The aim is to find the biaxial strain in the (010) plane at which the mean nearest-neighbour distance of HfNb3O8 (Immm) reaches 2.0439 Å, within 0.0020 Å. Calculations with r2SCAN in VASP are used to answer this. Calculations are available only at the settings 0, +1.2, +2.4 and +3.6 %.

The search begins at 0 %, where the result is 2.0221 Å. It is established that stretching a crystal usually moves its atoms apart. Since the value so far is too low, the search moved to +1.2 %, where the calculation gave 2.0330 Å. From the last two runs, a linear estimate puts the target at roughly +2.4 %. At +2.4 %, the nearest setting available, the result is 2.0434 Å. This meets the target of 2.0439 Å within the tolerance, and the search concludes after three runs.

The table below lists all runs described above, in the order in which they were carried out.

| strain (%) | mean nearest-neighbour distance (Å) |
|---|---|
| 0 | 2.0221 |
| 1.2 | 2.0330 |
| 2.4 | 2.0434 |